Calculations with rSCAN in VASP are used, one candidate at a time, to find which of 9 sheets that contain antimony has a minimum direct gap of 1.17 eV to within 0.03 eV.

For each candidate, the mean nearest-neighbour distance is already known from earlier calculations and is given in the following table.

```
candidate	mean nearest-neighbour distance (Å)
CdBiSbTe4	3.0309
BiSbSe3	2.8637
InSbTe2S	2.8515
AlSb	2.5533
SbAsTe2Se	2.8631
BiSb3Te3Se3	2.8945
GeSb2Te3Se	2.9372
BiSbS3	2.7378
BiSbTe3	3.0680
```

Within sheets that contain antimony, earlier results show that the minimum direct gap is mostly smaller where the mean nearest-neighbour distance is larger. This tendency guides the selection. A first calculation for SbAsTe2Se yields 0.73 eV. To bring the value up, the next candidate is BiSbS3, whose mean nearest-neighbour distance is smaller at 2.7378 Å. The result is 1.46 eV. The result is too high, so the next candidate should have a larger mean nearest-neighbour distance: InSbTe2S, at 2.8515 Å, which gives 1.17 eV. This crystal is therefore the one that was sought.